We search 10 crystals of three elements for a density of 4.612 g/cm³ within 0.200 g/cm³, running PBE in the unnamed code for one candidate after another.

The candidates and their known mean atomic masses are listed here.

```
candidate         mean atomic mass (u)
CdCu3O4 (P3m1)                    45.9
NbVN2 (P-6m2)                     43.0
Mg2SnO4 (Pbam)                    33.0
CrPtAs (P-62m)                   107.3
TiNbGe4 (Amm2)                    71.9
Cu3PtSn4 (P2/m)                  107.6
TiWO4 (Pmn2_1)                    49.3
GaAlSb2 (Pmn2_1)                  85.1
Cd2TeS (P4/mmm)                   96.1
Al2GaN3 (P3m1)                    27.6
```

Previous results for crystals of three elements show mean atomic mass and density rising together in most cases, with a higher mean atomic mass usually paired with a higher density. This guides the selection.

For CdCu3O4, the first candidate, the calculated density is 5.955 g/cm³.

Since the value is too high, we choose Al2GaN3, whose mean atomic mass is lower at 27.6 u. The result is 4.158 g/cm³.

A straight line through the two latest results suggests a mean atomic mass of about 32.2 u. The next run is for Mg2SnO4, at 33.0 u, and gives 4.768 g/cm³.

After three runs, Mg2SnO4 reaches 4.768 g/cm³ and so matches 4.612 g/cm³.